# Dependence of the mean nearest-neighbour distance of WN (WC type) on the biaxial strain in the (0001) plane

For WN (WC type), the biaxial strain in the (0001) plane is varied until the calculated mean nearest-neighbour distance equals 2.1985 Å within 0.0009 Å. All runs use PBE in SIESTA 5.4.2. Calculations are available only at the settings -1.6, -0.8, 0, +0.8 and +1.6 %.

A first calculation at 0 % gives a value of 2.2071 Å. The value so far is too high. Since stretching a crystal usually moves its atoms apart, the next run used −0.8 %, which gave 2.2021 Å. The last two results, joined by a straight line, point to about −1.38 %. Since the nearest available setting is −1.6 %, the next run is made there. It gives 2.1980 Å. Since this value is within the tolerance of the target value, no further runs are needed.